At which share of Se replaced by S does Zn2TeSe (P3m1) reach a lattice parameter c of 6.85 Å, within 0.01 Å? We answer that by running Stillinger-Weber calculations in LAMMPS 22 Jul 2025. Keep in mind that the choices are 0, 33.3, 66.7 and 100 %. We can't do a run at any other setting.

We start at 33.3 % and get 6.79 Å. The value is below the target, but one run doesn't tell us which way to move. At 66.7 % we get 6.74 Å.

We moved away from the target there, so next we go to 0 %, on the opposite side, which gives 6.85 Å. So we're within the tolerance, and that ends the search.

For reference, this is the full list of runs, kept in the order we ran them.

```
share replaced (%)  c (Å)
33.3                 6.79
66.7                 6.74
0                    6.85
```